### Finding the pressure at which Ir (fcc) reaches a target volume per atom

Target: a volume per atom of 14.208 Å³ for Ir (fcc), with a tolerance of 0.007 Å³. We vary the pressure and calculate each case with MACE-MPA-0 in MACE. The settings we can actually compute are 0, 1.5, 3 and 4.5 GPa, and no others.

Run one, at 0 GPa: 14.342 Å³. We are too high at the moment. We know that pressure lowers the volume per atom. That points to 3 GPa, which gives 14.248 Å³. A straight line through the last two runs reaches the target at about 4.3 GPa. The nearest available setting is 4.5 GPa, and it gives 14.203 Å³. That meets the target: 4.5 GPa, with 14.203 Å³, after three runs.